Problem: find a crystal among 14 crystals that contain hafnium with a bulk modulus of 248 GPa, within 8 GPa. Method: calculate the bulk modulus with PET-MAD-S 1.6 in UPET, candidate by candidate. We begin from earlier calculations, which give the following mean nearest-neighbour distance for the candidates.

| candidate | mean nearest-neighbour distance (Å) |
|---|---|
| ZrHfN2 (P-6m2) | 2.27 |
| Hf2NbVN4 (P-1) | 2.14 |
| ZrHfW2C2 (P3m1) | 2.19 |
| SrHfBr2 (P-3m1) | 2.96 |
| Hf4SeS7 (R3m) | 2.56 |
| ZrHfGe2S8 (P422) | 2.34 |
| HfW2MoN4 (P-3m1) | 2.20 |
| Zr2HfNb2N5 (R3m) | 2.23 |
| Zr3HfIn6Au6 (I-42m) | 3.00 |
| NaHfCuN2 (P-4m2) | 2.21 |
| Zr5HfN4 (Pm) | 2.28 |
| ZrHfH4 (R-3m) | 2.05 |
| ZrHfTi2N2 (P2_1) | 2.14 |
| HfTiCu2Ge2 (Cmcm) | 2.56 |

The choice is guided by earlier results for crystals that contain hafnium, in which a larger mean nearest-neighbour distance mostly comes with a lower bulk modulus. The search starts with ZrHfW2C2, which gives 222 GPa. This is too low, so the next candidate should have a smaller mean nearest-neighbour distance: Hf2NbVN4, with 2.14 Å. It gives 248 GPa. Its value matches the target of 248 GPa within the tolerance, and the search stops after two runs.